We want to find the share of Zn replaced by Mg at which ZnSe (zinc blende) has a mean nearest-neighbour distance of 2.54 Å, within 0.01 Å. The runs are done with PBE in Quantum ESPRESSO 7.5. Keep in mind that calculations are available only at 0, 25, 50, 75 and 100 %, so the answer has to be one of these settings.

At 100 %, the first calculation yields 2.60 Å.

Result of the first run, at an extreme setting: too high. Settings on one side are therefore excluded, and 75 % is run next. It gives 2.54 Å. The result lies within the tolerance, and we are done.